**Screening crystals that contain aluminium by band gap**

I look among 9 crystals that contain aluminium for one with a band gap of 0.57 eV within 0.10 eV, calculating each candidate in turn with PBE+D3 in CP2K.

Earlier calculations provide the formation energy for each candidate, as follows.

| candidate | structure | formation energy (eV/atom) |
|---|---|---|
| Al2In4Sb3As3 | Pmm2 | -0.2048 |
| AlGaO3 | R3c | -2.4526 |
| Al2GaP2N | I-4m2 | -0.6359 |
| Al6AsP5 | P3m1 | -0.6508 |
| AlAuCl4 | R-3m | -0.5572 |
| AlIn2AsN2 | P3m1 | -0.2682 |
| AlGaSbP | Pm | -0.2786 |
| La2AlGaO6 | R-3 | -3.0050 |
| AlGa3O6 | R3 | -2.1627 |

For crystals that contain aluminium, a higher formation energy has mostly gone with a smaller band gap in earlier results, and this guided my choice.

1. Starting with AlGaO3, I obtain a band gap of 3.65 eV.
2. Too high, so next comes AlAuCl4 with a higher formation energy of -0.5572 eV/atom, giving 0.00 eV.
3. A linear estimate from the last two results points to a formation energy near -0.8532 eV/atom. The closest remaining candidate is Al6AsP5, at -0.6508 eV/atom, which gives 1.36 eV.
4. The result is too high. I move to a higher formation energy and try Al2GaP2N (-0.6359 eV/atom), which gives 0.38 eV.

I am ending the search without a match. From the results so far and the rule that guided the search, the crystal I want should have a formation energy between -0.6508 eV/atom and -0.6359 eV/atom, but none of the untried candidates falls in that range. The closest result was that of Al2GaP2N, at 0.38 eV.